The task is to find which of 14 crystals of space group P4/mmm has an elastic constant C33 of 561.15 GPa, within 20.00 GPa. The elastic constant C33 is calculated one candidate at a time with PBEsol in the unnamed plane-wave code.

From earlier calculations, the volume per atom of each candidate is already known:

\begin{tabular}{lr}
\hline
candidate & volume per atom (Å³) \\
\hline
Al2CuRu3 & 12.95 \\
SrCaTe2 & 33.72 \\
TaVAl6 & 15.02 \\
TiTaVAl5 & 15.33 \\
Ni5GeAs & 11.80 \\
Cu2AgIr & 13.26 \\
HfCrCN & 10.38 \\
Hf2SnPbO6 & 13.91 \\
Al2GaCo3 & 11.31 \\
Sr6SiSN2 & 25.73 \\
HfTiPC & 13.96 \\
SrAgO2 & 14.51 \\
HfSF2 & 20.53 \\
ZrVN2 & 10.37 \\
\hline
\end{tabular}

A helpful pattern from earlier work on crystals of space group P4/mmm is that those with a larger volume per atom mostly have a lower elastic constant C33. We can use that to decide which candidate to try.

The first candidate is SrCaTe2, and its elastic constant C33 comes out at 90.23 GPa. The value is too low. Going to a smaller volume per atom leads to Al2GaCo3 at 11.31 Å³, which gives 296.08 GPa. Since the value falls short, the next candidate is ZrVN2, whose volume per atom of 10.37 Å³ is smaller. The result is 551.51 GPa. This is close enough to the target of 561.15 GPa, so the search ends here, after three runs.